Work function screening across films that contain copper

Calculations with PBEsol in VASP, done one candidate at a time, were used to find which of 9 films that contain copper has a work function of 4.53 eV, within 0.02 eV. The mean nearest-neighbour distance of each candidate is known from earlier calculations:

```
candidate,crystal structure,film,mean nearest-neighbour distance (Å)
Ti2CuAu(110),P4mm,9.0 Å,2.59
CoCu3(111),Cu3Au type,8.2 Å,2.48
TiCoCu2(110),P4mm,4.3 Å,2.34
Cu2Pt(001),I4/mmm,9.8 Å,2.54
CuAuSn8(010),C222,5.8 Å,2.72
Al2NiCu(110),P4/mmm,6.2 Å,2.46
CuP2(001),P2_1/c,6.8 Å,2.20
CuAu2(0001),P-3m1,13.2 Å,2.65
NiCu2Ag(110),P4mm,7.6 Å,2.44
```

Earlier results for films that contain copper show that those with a larger mean nearest-neighbour distance mostly have a smaller work function. That guides the choice here.

The first run, for Ti2CuAu(110), gives 4.47 eV. The result is too low. Cu2Pt(001), whose mean nearest-neighbour distance is 2.54 Å and so smaller, gives 4.52 eV. That is close enough to 4.53 eV to be within the tolerance, so this crystal is the one sought.